Screening films that contain magnesium for a prescribed band gap

Which of 12 films that contain magnesium has a band gap of 2.441 eV, within 0.100 eV? Candidates are calculated one at a time with HSE06 in the unnamed code.

For each candidate, the mean nearest-neighbour distance has been calculated before. These values are summarised in the table that follows.

\begin{tabular}{lrrr}
\hline
candidate & crystal structure & film & mean nearest-neighbour distance (Å) \\
\hline
Mg2C(111) & antifluorite & 9.4 Å & 2.3420 \\
Mg2ZnCdSe4(100) & I-42m & 5.9 Å & 2.3866 \\
MgAg2GeTe4(100) & I-42m & 12.7 Å & 2.6386 \\
Mg2SbN3(100) & Cmc2\_1 & 5.1 Å & 1.9803 \\
Mg2ZnCd2S5(100) & Imm2 & 6.0 Å & 2.3983 \\
Mg2Zn2HgSe5(100) & I-4m2 & 4.1 Å & 2.4433 \\
MgNiO3(0001) & R-3 & 4.5 Å & 1.8521 \\
BaMg2As2(11-20) & P-3m1 & 8.9 Å & 2.7498 \\
MgTe(11-20) & NiAs type & 10.5 Å & 2.8549 \\
MgZn2P2(11-20) & P-3m1 & 5.9 Å & 2.4456 \\
MgVO3(010) & Cmcm & 10.1 Å & 1.8075 \\
MgTiO3(11-20) & R3c & 5.1 Å & 1.8441 \\
\hline
\end{tabular}

The choice of candidates is guided by earlier results for films that contain magnesium. In these, the band gap is mostly smaller when the mean nearest-neighbour distance is larger. Starting with MgZn2P2(11-20), the result is 1.313 eV. Since the value is too low, Mg2SbN3(100) is taken next for its smaller mean nearest-neighbour distance of 1.9803 Å. The result is 2.429 eV. This value is within the tolerance. The search ends with this crystal, after two runs.